Matching a target density within crystals that contain iron

The task is to find, among 13 crystals that contain iron, one with a density of 6.5 g/cm³ within 0.2 g/cm³. Each candidate is calculated in turn with PBE in CP2K.

The mean atomic mass of each candidate is already known:

| candidate | structure | mean atomic mass (u) |
|---|---|---|
| FeCoSi4 | R-3m | 38 |
| FeCoSi2 | P2_1 | 43 |
| LaFe2Ge2 | I4/mmm | 79 |
| InFe3 | Cu3Au type | 71 |
| BaZrFe2O6 | R3 | 44 |
| Fe4Si3Ge | R3 | 48 |
| FePO4 | Cmcm | 25 |
| Nb3V3Fe2 | R3m | 68 |
| Sc3Hf3FeTe2 | Amm2 | 109 |
| FeF2 | P4_2/mnm | 31 |
| Fe2PdPt | I4/mmm | 103 |
| Ba2NbFeO6 | P4/mmm | 52 |
| LaFe2P2 | I4/mmm | 63 |

Since earlier results for crystals that contain iron mostly pair a higher mean atomic mass with a higher density, this trend directs the search.

The first candidate is FePO4, with a density of 3.7 g/cm³.

Since the value is too low, the search moves to a higher mean atomic mass. The choice is LaFe2P2 (63 u), which gives 6.5 g/cm³.

Since this result meets the target within the tolerance, this crystal is the answer.